Among 12 crystals of three elements, I searched for one with a transverse speed of sound of 2.7 km/s, within 0.1 km/s. The calculations used PET-OMat-S in UPET, one candidate per run. The mean atomic mass is already known for each candidate. Here it is:

| candidate | mean atomic mass (u) |
|---|---|
| Li2InPb (Heusler) | 84 |
| Si7Ge4C3 (R3m) | 37 |
| Co6SiGe2 (P-6) | 59 |
| In3P2N (P3m1) | 70 |
| HfTi6N7 (I4/mmm) | 40 |
| ZrHf3O8 (C222) | 63 |
| TiNb2N3 (P4/mmm) | 46 |
| Mg2TeS (R3m) | 52 |
| Hf3Nb2N5 (R-3m) | 79 |
| GaInAs2 (P3m1) | 84 |
| HfTa2C3 (Immm) | 96 |
| Sc3GaC (Pm-3m) | 43 |

The choice was guided by earlier results for crystals of three elements. In those, a higher mean atomic mass mostly came with a lower transverse speed of sound.

In3P2N came first. Its transverse speed of sound is 2.5 km/s. This falls short. Co6SiGe2 has a lower mean atomic mass, 59 u, so I tried it next. It gives 3.2 km/s. Joining the last two results with a straight line, the target falls at a mean atomic mass of about 67 u. Of the remaining crystals, ZrHf3O8 is closest, at 63 u. It gives 2.7 km/s. This is the one. The search among the crystals stops here.